Search among 13 sheets that contain tin for a minimum direct gap of 2.58 eV, within 0.09 eV. Each minimum direct gap is calculated separately, with PBEsol in the unnamed plane-wave code.

Earlier calculations give the mean nearest-neighbour distance of each candidate:

```
candidate	mean nearest-neighbour distance (Å)
Sn2SbPCl2	2.43
SnPbO2	2.21
Sn3ICl5	2.87
SrSnO2	2.19
MgGeSn2O4	2.03
Sn4BrN4Cl3	2.29
ZrPtSnSe6	2.56
MgSnO2	2.05
Sn3SeS5	2.58
Sn2AsPCl2	2.40
Sn2BiPCl2	2.45
CdGeSn2O4	2.09
SnO2	2.10
```

In sheets that contain tin, the minimum direct gap is mostly smaller where the mean nearest-neighbour distance is larger. Earlier results show this, and we use it to choose.

First candidate: Sn2SbPCl2, giving 0.79 eV. The result is below the target. So the next pick is MgGeSn2O4, with a smaller mean nearest-neighbour distance of 2.03 Å. It gives 2.53 eV. The tolerance is met, so this is the crystal we wanted.